## What share of P replaced by Br gives AlP (zinc blende) the distance to the site's neighbours we are after

You wanted to know what share of P replaced by Br brings the distance to the site's neighbours of AlP (zinc blende) to 2.367 Å, give or take 0.030 Å. I ran LDA calculations in CP2K to find out. Bear in mind that the only settings available for runs are 0, 3.7, 6.25 and 12.5 %.

The first run, at 3.7 %, gave 2.695 Å. Since the result is above the target and one run says nothing about the direction, I ran a second calculation at 12.5 %, which came to 2.929 Å. The result got worse rather than better, so I tried the opposite direction with a run at 0 %, which gave 2.351 Å. That falls within the tolerance, so no further runs were needed.